The biaxial strain in the (110) plane is sought at which the density of MnN (zinc blende) comes to 6.135 g/cm³, to within 0.002 g/cm³. Runs use PBEsol with VASP. The answer is limited to the computed settings, which are -2, -1, 0, +1 and +2 %.

First run: 0 %, giving 6.153 g/cm³. The current result is too high, and stretching a crystal usually lowers its density. The search therefore moves to +1 %. This gives 6.141 g/cm³. The last step went the right way but not far enough, so +2 % is next. It gives 6.135 g/cm³. This value is close enough to 6.135 g/cm³, so no further runs are needed. Total: three runs.

Below is a list of all runs, in the order in which they were made.

| strain (%) | density (g/cm³) |
|---|---|
| 0 | 6.153 |
| 1 | 6.141 |
| 2 | 6.135 |